## Finding the share of In replaced by Sc that gives InN (rock salt) a chosen lattice parameter a

Our question concerns InN (rock salt): which share of In replaced by Sc yields a lattice parameter a of 4.5833 Å within 0.0100 Å? We proceed by running PBE calculations in SIESTA 5.4.2. Since calculations could be done at 0, 25, 50, 75 and 100 % only, the question must be answered among these values.

The search opens with a run at 100 %, which gives 4.5187 Å. 50 % comes next, because the first run sat at an extreme of the range and fell short. It gives 4.6422 Å. A straight line through the last two runs reaches the target at about 74 %. The nearest available setting is 75 %, which gives 4.5820 Å. Since this is within the tolerance of the target value, the search is complete after three runs.